This record addresses the following question: which of 14 films that contain niobium has an electron affinity of 3.0 eV, within 0.1 eV? The electron affinity is calculated for one candidate at a time with PBEsol in the unnamed plane-wave code.

Values of mean nearest-neighbour distance from earlier calculations are available for all candidates and are shown here.

```
candidate	crystal structure	film	mean nearest-neighbour distance (Å)
TaNbO5(010)	P2_1/m	3.8 Å	1.8479
LaNbO4(101)	I4_1/a	9.7 Å	1.9447
Nb2Cu3O8(010)	P-1	4.8 Å	1.8526
Li2TaNbO6(11-20)	R-3	7.7 Å	1.9185
NbGaO4(100)	I-4m2	5.7 Å	1.8854
NaNbO3(11-20)	R3c	5.5 Å	1.9686
NbSiC2(11-20)	R3m	6.4 Å	1.8868
Ba2YNbO6(110)	Fm-3m	8.9 Å	2.1411
NbVO4(110)	I4_1md	4.7 Å	1.8505
Cs2NbCuSe4(100)	Fddd	5.7 Å	2.6562
NbAlO4(010)	Pnc2	4.6 Å	1.7585
NbVO5(010)	Cm	5.5 Å	1.7379
GdNbO4(001)	I4_1/a	8.3 Å	1.9318
MgTaNbO6(100)	P-42_1m	9.5 Å	1.9086
```

For films that contain niobium, earlier results indicate that mean nearest-neighbour distance and electron affinity mostly move in opposite directions. Candidates with a larger mean nearest-neighbour distance are therefore expected to have a smaller electron affinity.

1. For NbGaO4(100), the first crystal calculated, the electron affinity is 4.6 eV.
2. To bring the result down, a crystal with a larger mean nearest-neighbour distance is chosen, namely Ba2YNbO6(110) at 2.1411 Å, and it yields 3.0 eV.

This crystal is the one that was sought, and the search ends here.